Finding a crystal with a wanted formation energy among crystals that contain vanadium

Which of 13 crystals that contain vanadium has a formation energy of −0.216 eV/atom, within 0.030 eV/atom? To find out, I calculated the formation energy of the candidates one at a time with PET-OMat-S in UPET.

As a starting point, here are the mean nearest-neighbour distances of the candidates from earlier calculations.

```
candidate,structure,mean nearest-neighbour distance (Å)
VPt2,Immm,2.7047
TiVCo2Si2,Pmc2_1,2.3569
HfV2CN2,I4/mmm,2.0509
V2C,Fd-3m,2.0128
VSnS4,Cmmm,2.4064
Ti2Ta4NbVB8,C2/m,2.2503
TaVTe8,P422,2.8322
V4Co4Si3Sn,P-43m,2.3616
ScHf2V,Pmm2,2.9848
TaV3N4,R-3m,2.0895
VSiGe,F222,2.5206
VAl5,R-3c,2.7154
VB,Cmcm,2.0151
```

Earlier results for crystals that contain vanadium show that those with a larger mean nearest-neighbour distance mostly have a higher formation energy. I used this to guide the choice of candidates.

The first calculation, for V2C, gave −0.439 eV/atom.

Since this falls short of the target, I turned to a crystal with a larger mean nearest-neighbour distance, namely Ti2Ta4NbVB8 (2.2503 Å), and obtained −0.561 eV/atom.

Against the rule of thumb, Ti2Ta4NbVB8 took the value away from the target, which shows that the mean nearest-neighbour distance is not all that counts. The search continued from there. To bring the value up, the next crystal needed a larger mean nearest-neighbour distance. I took VSiGe, with 2.5206 Å, and the result was −0.284 eV/atom.

This value is too low. A larger mean nearest-neighbour distance was called for, so I chose VPt2, at 2.7047 Å, which gave −0.557 eV/atom.

This went against the rule of thumb: with VPt2, the value moved further from the target. Evidently the mean nearest-neighbour distance is not the only factor, and I continued. As the value was too low, I moved to TaVTe8, whose mean nearest-neighbour distance of 2.8322 Å is larger. It gave −0.223 eV/atom.

The search can stop here, as this crystal matches the target value, −0.216 eV/atom.